Selecting a crystal from crystals that contain oxygen by its band gap

Which of 11 crystals that contain oxygen has a band gap of 1.1 eV, within 0.1 eV? I calculate the band gap with PBE in VASP 6.6.1, one candidate at a time.

I list below the known formation energy of the candidates, as obtained in earlier calculations.

```json
[
  {"candidate": "MgZnCdS2O (Cmc2_1)", "formation energy (eV/atom)": -1.181},
  {"candidate": "ZrO2 (P4_2/mnm)", "formation energy (eV/atom)": -3.415},
  {"candidate": "CaZr2PbO6 (Pmm2)", "formation energy (eV/atom)": -2.860},
  {"candidate": "BaSrIn2O5 (Cc)", "formation energy (eV/atom)": -2.079},
  {"candidate": "LuScB2O6 (R-3)", "formation energy (eV/atom)": -3.051},
  {"candidate": "GaInCd2O5 (P6_3/mmc)", "formation energy (eV/atom)": -1.372},
  {"candidate": "SrLiLaZr3O9 (P3m1)", "formation energy (eV/atom)": -3.183},
  {"candidate": "TaSeO (Cmmm)", "formation energy (eV/atom)": -1.469},
  {"candidate": "Li4TaNb3Ge4O20 (Pm)", "formation energy (eV/atom)": -2.281},
  {"candidate": "MgZn2Cu2O5 (R3m)", "formation energy (eV/atom)": -1.241},
  {"candidate": "Mg4ZrSiO8 (C2/m)", "formation energy (eV/atom)": -2.795}
]
```

Earlier results for crystals that contain oxygen show that those with a higher formation energy mostly have a smaller value of band gap. I use this to choose the next candidate.

My first run is for Li4TaNb3Ge4O20, and the result is 3.5 eV. Above the target. A crystal with a higher formation energy comes next, MgZnCdS2O with −1.181 eV/atom, giving 1.1 eV. That matches the target of 1.1 eV within the tolerance, and I stop after two runs.